**Which pressure gives Na6CS (Pmmm) the lattice parameter b we want**

So for Na6CS (Pmmm), we're looking for the pressure where the lattice parameter b comes out at 4.94 Å, within 0.01 Å. The runs are PBEsol, done in GPAW. The choices are 0, 1.5, 3 and 4.5 GPa. Those are the only settings we can run.

At 0 GPa, the result is 5.20 Å. That's our starting point.

Right now we are too high. Here is the physics: pressure usually shortens the lattice parameters. That points to 3 GPa. The result is 5.01 Å.

The straight line through the last two results reaches the target near 4.1 GPa. So next is 4.5 GPa, the closest we have. That gives 4.94 Å.

That is within the tolerance. We stop here.